To find which of 9 crystals that contain lanthanum came to a shear modulus of 16.16 GPa, within 1.00 GPa, candidates were calculated singly in UPET with PET-OMat-S. Earlier calculations had given the mean nearest-neighbour distance for each candidate, listed in the table below.

| candidate | mean nearest-neighbour distance (Å) |
|---|---|
| La2Pt3Ru3B4 (P6/mmm) | 2.327 |
| LaScO3 (P-6m2) | 2.232 |
| LaPd2Si3 (P6/mmm) | 2.687 |
| LaFe3Sn2 (P6/mmm) | 2.760 |
| LaGdPd4 (F-43m) | 2.913 |
| LaZnCu (Imm2) | 2.787 |
| La3Zn2Tl (P-3m1) | 3.288 |
| La2Ga4NiPd (Amm2) | 2.662 |
| La3CoBr3 (Pm-3m) | 3.013 |

For crystals that contain lanthanum, earlier results indicated that the shear modulus was mostly lower where the mean nearest-neighbour distance was larger. This rule guided the search.

First, LaGdPd4 was taken, giving a shear modulus of 33.66 GPa. A candidate with a larger mean nearest-neighbour distance was needed because the result was too high. La3Zn2Tl, with 3.288 Å, gave 17.05 GPa. This crystal matched the target of 16.16 GPa, and the search was ended after two runs.